Among 8 crystals that contain tantalum, we want one whose density of states near the Fermi level is 0.570 states/eV per atom, within 0.020 states/eV per atom. The density of states near the Fermi level comes from AM05 calculations in Quantum ESPRESSO, one crystal at a time. The crystal structures were relaxed beforehand with another method, r2SCAN. Below is the mean atomic mass of each candidate. These values are already known.

| candidate | mean atomic mass (u) |
|---|---|
| TaMoN2 (Imm2) | 76.2 |
| Ta3WSi2Ge2 (Pm) | 116.0 |
| TaW3 (Cu3Au type) | 183.1 |
| TaPb2BiO6 (P4/mmm) | 90.0 |
| TaWN2 (Imm2) | 98.2 |
| CsLaTa2O6 (Fm-3m) | 73.0 |
| TaWC2 (Pmm2) | 97.2 |
| TaVN2 (Imm2) | 65.0 |

We use a trend from earlier results. In crystals that contain tantalum, a higher mean atomic mass usually comes with a higher density of states near the Fermi level.

For TaWN2, the first candidate, the density of states near the Fermi level is 0.344 states/eV per atom.

This falls short. We try Ta3WSi2Ge2, with a higher mean atomic mass of 116.0 u. It gives 0.444 states/eV per atom.

The value is below the target. So the next crystal should have a higher mean atomic mass. TaW3 has 183.1 u, and it gives 1.355 states/eV per atom.

We made three runs toward the target of 0.570 states/eV per atom. None of them found the wanted crystal. By the search rule and these results, its mean atomic mass should be between 116.0 u and 183.1 u. There is no untried candidate in this range. The closest was Ta3WSi2Ge2, with 0.444 states/eV per atom.